**Searching crystals that contain indium for a target effective hole mass**

Here there are 15 crystals that contain indium, and the goal is the one whose effective hole mass comes to 0.782 mₑ, within 0.040 mₑ. Each candidate is calculated separately with LDA, using SIESTA 5.4.2. From earlier calculations we already know the band gap of each candidate, which is listed here:

```
candidate            band gap (eV)
Ba3In2O5F2 (I4/mmm)            1.9
AlIn3N4 (C2/m)                 0.8
AlIn3N4 (P3m1)                 0.4
Ga4InAs2P3 (R3m)               0.8
Ga4InAsP4 (R3m)                0.8
YScAlInN4 (Pmm2)               1.3
Ga3InSe3S (P3m1)               0.6
In2O3 (R-3c)                   1.1
Al2InB3N6 (P3m1)               0.8
Al2GaIn5As2P6 (Cm)             0.6
GaInS2 (P3m1)                  1.0
AlGaIn2P4 (R3m)                0.8
AlGa3In4Se5S3 (Pm)             0.7
In2SeS (P-3m1)                 0.5
In2CdTe4 (I-4)                 0.7
```

For crystals that contain indium, earlier results show that the band gap and the effective hole mass mostly rise together, with a larger band gap going along with a larger effective hole mass, and that guides the search.

The first calculation is for AlIn3N4 (P3m1), and the result is 0.199 mₑ.

We're below the target, so we pick AlGa3In4Se5S3, whose band gap of 0.7 eV is larger. That gives 0.191 mₑ.

Contrary to the rule of thumb, AlGa3In4Se5S3 ends up further from the target. Clearly more than the band gap matters, but the search continues. We're below the target, so we pick GaInS2, whose band gap of 1.0 eV is larger. That gives 0.288 mₑ.

Since that is too low, YScAlInN4, with a larger band gap of 1.3 eV, is next. Result: 0.580 mₑ.

The value is too low. The next choice is therefore Ba3In2O5F2, which has a larger band gap of 1.9 eV, and its result is 0.774 mₑ.

This is the one we wanted, and the search ends after five runs.